### Finding the strain along [010] under uniaxial stress at which Si2GeN4 (P2_1/m) reaches a target band gap

For Si2GeN4 (P2_1/m), which strain along [010] under uniaxial stress brings the band gap to 3.585 eV, within 0.020 eV? We calculate it with PBEsol, using GPAW. Only -1, 0, +1 and +2 % are possible settings for a run here.

At 0 % the result is 3.679 eV.

That is too high. One run does not tell us which way to go, so we try +1 % next and get 3.576 eV.

That is within the tolerance, so the search stops here.

An interpolation between the runs puts the exact target, 3.585 eV, near +0.91 %.